Selecting from crystals that contain magnesium by density

Among 10 crystals that contain magnesium, we look for one whose density equals 4.145 g/cm³ to within 0.100 g/cm³. The density is calculated with PBE in the unnamed plane-wave code, one candidate after another.

For each candidate the mean atomic mass is already known, as the following table shows.

```json
[
  {"candidate": "MgH2 (P4/mmm)", "mean atomic mass (u)": 9},
  {"candidate": "MgPtS3 (P4mm)", "mean atomic mass (u)": 63},
  {"candidate": "Mg3CdS4 (I4/mmm)", "mean atomic mass (u)": 39},
  {"candidate": "MgCd2SeS2 (P-6m2)", "mean atomic mass (u)": 65},
  {"candidate": "MgS (P6_3mc)", "mean atomic mass (u)": 28},
  {"candidate": "MgNb2O4 (Cmcm)", "mean atomic mass (u)": 39},
  {"candidate": "MgVS3 (cubic perovskite)", "mean atomic mass (u)": 34},
  {"candidate": "MgCd3Se4 (I-42m)", "mean atomic mass (u)": 85},
  {"candidate": "MgZn5O6 (P3m1)", "mean atomic mass (u)": 37},
  {"candidate": "Mg5Te (I4/mmm)", "mean atomic mass (u)": 42}
]
```

Among crystals that contain magnesium, a higher mean atomic mass has mostly gone together with a higher density in earlier results. We use this trend to decide which candidate to try next.

Beginning with MgCd3Se4, we find a density of 4.850 g/cm³. This is too high, so a crystal with a lower mean atomic mass is chosen next: MgCd2SeS2, with a mean atomic mass of 65 u. It gives 4.195 g/cm³. Since this is within the tolerance of the target, this crystal is the one we were looking for.